## Searching crystals that contain cadmium for a target band gap

The target is a band gap of 1.5 eV with a tolerance of 0.1 eV, among 15 crystals that contain cadmium. Calculations use r2SCAN in VASP, one candidate at a time.

The table lists the mean nearest-neighbour distance of each candidate, taken from earlier calculations.

| candidate | structure | mean nearest-neighbour distance (Å) |
|---|---|---|
| MgCd2S3 | Imm2 | 2.48 |
| ZnCd2HgSe2S2 | Aem2 | 2.49 |
| MgCd | Pmma | 3.03 |
| Mg3ZnCd4O8 | P1 | 2.02 |
| CdHg2TeSeS | Imm2 | 2.66 |
| CdHgP4 | F222 | 2.34 |
| CdBi2 | I4_122 | 3.00 |
| Cd2Sn2TeSe2S | Pmm2 | 2.87 |
| MgCd2HgSe4 | Cm | 2.62 |
| MgZn2CdSi2O8 | C2/m | 1.80 |
| HfCd4SnO8 | P2/m | 2.13 |
| Cd6PbS7 | R3m | 2.57 |
| ZnCd6Hg3Te8Se2 | C2 | 2.74 |
| Zn4CdSe4S | Imm2 | 2.42 |
| ZrCdO3 | cubic perovskite | 2.22 |

The choice follows a trend from earlier results for crystals that contain cadmium: where the mean nearest-neighbour distance is larger, the band gap is mostly smaller.

The first calculation, for MgCd, gives a band gap of 0.0 eV.

The result lies below the target. A crystal with a smaller mean nearest-neighbour distance comes next, MgCd2S3 (2.48 Å), and gives 2.2 eV.

Drawing a straight line through the last two points gives a mean nearest-neighbour distance of about 2.65 Å for the target. CdHg2TeSeS, with 2.66 Å, is the nearest remaining candidate and gives 0.0 eV.

By a linear estimate, the target corresponds to a mean nearest-neighbour distance of about 2.54 Å. The next candidate is Cd6PbS7, nearest at 2.57 Å, which gives 1.5 eV.

With this result, the crystal fits the target of 1.5 eV, and no further candidates are needed. The search took four runs.